Our goal is a band gap of 4.05 eV, within 0.10 eV, among 13 crystals of space group R-3m. We compute the band gap of one candidate after another with PBE+D2 in Quantum ESPRESSO. All structures here are relaxed beforehand with PBEsol. Below we list the mean atomic mass of the candidates, known beforehand.

```
candidate  mean atomic mass (u)
Li2HCl                    12.58
CoNiSi4                   38.33
Sc4AlN5                   27.68
Co3NiSi8                  38.35
Y2Zn17                    67.86
ScInN2                    46.95
ScGaN2                    35.67
LiSbS2                    48.21
LiAgCl2                   46.43
CoRh                      80.92
MgZnO2                    30.42
CoNi2Ru                   69.35
FeCoNi2                   58.04
```

Among crystals of space group R-3m, a higher mean atomic mass mostly goes with a smaller band gap, according to earlier results. This guides our next pick.

We start with Co3NiSi8, whose band gap comes out at 0.00 eV.

Too low. A lower mean atomic mass should help, so we try Li2HCl (12.58 u) and get 4.07 eV.

Li2HCl meets the target with 4.07 eV, after two runs.